For CdI2 (P-3m1), the number of layers is sought at which its minimum direct gap comes to 2.49 eV, within 0.02 eV, by means of PBE+D3(BJ) calculations performed with VASP 6.6.1. Calculations are available only at 1, 2, 3 and 4 layers, so the answer can be given only in terms of these settings.

At 4 layers, the initial run produces 2.34 eV. The opening run used a setting at the limit of the range, and its value turned out to be too low. This left only one side of the range open, so the search moved on to 3 layers, where the value was 2.37 eV. The last step went in the right direction but not far enough, so the next run is made further on, at 2 layers, giving 2.50 eV. No further calculation is required, as this result already lies within the tolerance.